Here we have 12 crystals of two elements. We want one whose effective electron mass is 0.50 mₑ, give or take 0.02 mₑ. The runs use r2SCAN in the unnamed plane-wave code, one candidate at a time. The table shows the minimum direct gap for each candidate. These values come from earlier calculations.

<table>
<tr><th>candidate</th><th>structure</th><th>minimum direct gap (eV)</th></tr>
<tr><td>Cs3Bi</td><td>Fm-3m</td><td>1.2</td></tr>
<tr><td>SrO2</td><td>I4/mmm</td><td>3.5</td></tr>
<tr><td>CuCl</td><td>zinc blende</td><td>1.0</td></tr>
<tr><td>In2O3</td><td>R-3c</td><td>1.8</td></tr>
<tr><td>Ga2O3</td><td>Pna2_1</td><td>3.2</td></tr>
<tr><td>Si3N4</td><td>P6_3/m</td><td>5.2</td></tr>
<tr><td>CuBr</td><td>zinc blende</td><td>0.9</td></tr>
<tr><td>Si3N4</td><td>P31c</td><td>5.4</td></tr>
<tr><td>SiO2</td><td>Imma</td><td>6.2</td></tr>
<tr><td>Ge2C3</td><td>R-3m</td><td>0.4</td></tr>
<tr><td>GeC7</td><td>P-43m</td><td>2.8</td></tr>
<tr><td>Li2O</td><td>antifluorite</td><td>6.2</td></tr>
</table>

Among crystals of two elements, a larger minimum direct gap mostly goes with a larger effective electron mass. Earlier results show this. It guides our choice.

First we calculate Ga2O3. Its effective electron mass is 0.26 mₑ. The value is below the target. Next comes SiO2, whose minimum direct gap is larger at 6.2 eV. The result is 0.63 mₑ. Linear estimate puts the minimum direct gap at about 5.1 eV, so Si3N4 (P6_3/m) (5.2 eV) is next. It gives 0.50 mₑ. With this crystal the search is complete.